Here we search for the strain along [0001] under uniaxial stress that gives Ti2AlW2C3 (P3m1) a density of 9.270 g/cm³, within 0.010 g/cm³, using r2SCAN in VASP 6.6.1. The choice is limited to -2, -1, 0, +1 and +2 %, the only settings at which runs can be made.

At -1 %, the first result is 9.217 g/cm³. The current value is too low. Since stretching a crystal usually lowers its density, we choose -2 %, and the result is 9.267 g/cm³. This is within the tolerance, so the search stops here.